The aim is to find the shear strain between [0001] and [1-100] at which ZrCo6Ge6 (P6/mmm) has a mean nearest-neighbour distance of 2.45 Å within 0.01 Å, using PBE calculations in CP2K. Runs are available only at 0, +2.25, +4.5 and +6.75 %.

At +4.5 %, the starting point, the result is 2.43 Å. Since the result lies below the target and the direction of change is not yet known, a second run follows at 0 %: 2.47 Å.

The last two results, joined by a straight line, point to about +2.2 %. We run the nearest available setting, +2.25 %, and obtain 2.45 Å. This meets the target of 2.45 Å within the allowed deviation. No further runs are needed.

The table below lists all runs described above in the order in which they were made.

```json
[
  {"strain (%)": 4.5, "mean nearest-neighbour distance (Å)": 2.43},
  {"strain (%)": 0, "mean nearest-neighbour distance (Å)": 2.47},
  {"strain (%)": 2.25, "mean nearest-neighbour distance (Å)": 2.45}
]
```